We look for the pressure at which CoCuAg (Imm2) has a density of 9.52 g/cm³, within 0.02 g/cm³. The runs use EAM in LAMMPS 22 Jul 2025. Calculations exist for 0, 1.5, 3 and 6 GPa and for no other settings.

A first calculation at 0 GPa returns 9.32 g/cm³.
Because pressure raises the density, a result that is too low calls for a move toward 1.5 GPa. That run gives 9.42 g/cm³.
A linear estimate from the last two runs points to about 3.0 GPa. We run the nearest setting, 3 GPa, and get 9.52 g/cm³.
The result meets the tolerance. We stop here.

All runs described above are listed here in order.

| pressure (GPa) | density (g/cm³) |
|---|---|
| 0 | 9.32 |
| 1.5 | 9.42 |
| 3 | 9.52 |